## Adjustment of thickness of a film with (100) faces for a prescribed surface energy of TaAsP (C2/m)

At which thickness of a film with (100) faces does the surface energy of TaAsP (C2/m) reach 0.895 J/m², within 0.020 J/m²? This is determined by calculations with PET-OMat-S in UPET. No settings other than 4, 8, 11.9 and 15.9 Å were considered in the calculations.

A first run is made at 8 Å. It gives 1.204 J/m². As the value is too high and a single run gives no direction, a further run at 11.9 Å is required. It gives 1.295 J/m². The last step went the wrong way, so 4 Å, on the other side, is taken next. It gives 0.902 J/m². The deviation from the target is within the tolerance. The search was therefore closed.